### Locating a target band gap among crystals that contain indium

Which of 11 crystals that contain indium has a band gap of 3.30 eV, within 0.08 eV, is determined with rSCAN in VASP, the band gap being calculated for one candidate at a time. The crystal structures had been relaxed beforehand with PBEsol.

The table below gives the mean atomic mass, which is known beforehand for each candidate.

```
candidate,structure,mean atomic mass (u)
AlInAs2,R3m,72.91
YSc3InN5,Cm,40.86
Ga5InN6,Cm,45.62
ScIn2SbTe3Se3,Imm2,101.61
AlInO3,R32,37.96
VInO4,I4_1/a,38.29
Al2GaIn3N6,P31m,46.02
InAu2Pd,P4/mmm,153.79
Al2InAsP2,P3m1,50.94
Li4GaIn2Sb,R-3m,56.11
AlGa3In2As6,Cm,76.28
```

Among crystals that contain indium, a smaller band gap is mostly seen where the mean atomic mass is higher, according to earlier results. This guides the selection. YSc3InN5 is calculated first and yields 1.11 eV. The result falls short of the target, and a candidate with a lower mean atomic mass is therefore chosen, namely AlInO3 (37.96 u). It yields 3.25 eV. This crystal matches the target of 3.30 eV, and the search is stopped.